At which thickness of a film with (110) faces does the mean nearest-neighbour distance of BP (zinc blende) reach 1.949 Å, within 0.002 Å? We answer this with calculations using PBE in the unnamed code. Only the following settings can be used in a run: 6.4, 11.3, 16.1 and 20.9 Å.

Starting at 6.4 Å, the calculation gives 1.916 Å. The result of the first run, made at the edge of the range of settings, was below the target. This leaves settings on one side only. Of these, 16.1 Å is run next, with the result 1.948 Å. The value is close enough to the target of 1.949 Å, so no further run is needed.